Using SevenNet-0+D3(BJ) in SevenNet, we calculate the surface energy of 10 films with (010) faces one at a time until one comes to 0.293 J/m², within 0.050 J/m².

The mean nearest-neighbour distance of each candidate is known from earlier calculations and is listed below.

```
candidate       crystal structure    film  mean nearest-neighbour distance (Å)
ScAl5N6(010)                 C2/m   8.8 Å                               1.9436
LiInF4(010)                  Pbcn  17.6 Å                               1.9858
Nb2O5(010)                   Pmmn  19.3 Å                               1.8825
Al2SiGeO7(010)                 Cm   7.8 Å                               1.7268
Al2InAs2P(010)                 Cm   4.1 Å                               2.3980
CsPbBr3(010)                 Pnma   6.8 Å                               3.0211
Sc2GaN3(010)                 Immm   8.9 Å                               2.1562
Si2CN4(010)                P2_1/m   5.5 Å                               1.4898
BaSeS(010)                     Cc   7.4 Å                               2.5666
Mg3Zn2O5(010)                Immm   8.6 Å                               2.1044
```

In earlier results for films with (010) faces, candidates with a larger mean nearest-neighbour distance have mostly had a lower surface energy, which points the search in a useful direction.

1. For the first candidate, Sc2GaN3(010), the calculation gives 1.494 J/m².
2. The value exceeds the target, so we turn to a crystal with a larger mean nearest-neighbour distance. For BaSeS(010), at 2.5666 Å, the result is 0.650 J/m².
3. That is too high, so next we take a crystal with a larger mean nearest-neighbour distance: CsPbBr3(010), whose mean nearest-neighbour distance is 3.0211 Å. It gives 0.263 J/m².

Since the result lies within the tolerance, this is the crystal sought and no further candidates need checking.